The task is to find, among 10 crystals that contain zinc, one with a formation energy of −1.0950 eV/atom (within 0.0900 eV/atom). Candidates are calculated one by one using PBEsol in Quantum ESPRESSO. For reference, the table below gives the volume per atom of the candidates, taken from earlier calculations.

| candidate | volume per atom (Å³) |
|---|---|
| MgZn2Se2S (Imm2) | 22.38 |
| HfZnN2 (P3m1) | 11.91 |
| Zn2NCl (Pna2_1) | 16.25 |
| ZnAl3GaCdO8 (R3m) | 10.26 |
| MgZn2O3 (P31m) | 11.81 |
| Zn2CdPb (F-43m) | 20.86 |
| CaZn9Co2 (P6/mmm) | 14.49 |
| ZnHgPbSe3 (P3m1) | 29.28 |
| Zn3CdSe2S2 (Cmm2) | 22.06 |
| Hf4Zn3SnO12 (Im-3) | 11.85 |

In earlier results for crystals that contain zinc, the formation energy was mostly higher where the volume per atom was larger. This helps decide which candidate to try.

For CaZn9Co2, the first candidate, the calculation gives −0.0328 eV/atom. That is too high, so next is a crystal with a smaller volume per atom. This is MgZn2O3, at 11.81 Å³, and it gives −1.8766 eV/atom. The linear estimate is a volume per atom of about 12.95 Å³. HfZnN2, whose volume per atom is 11.91 Å³, comes nearest and gives −1.1202 eV/atom. Found it after three runs. The search ends.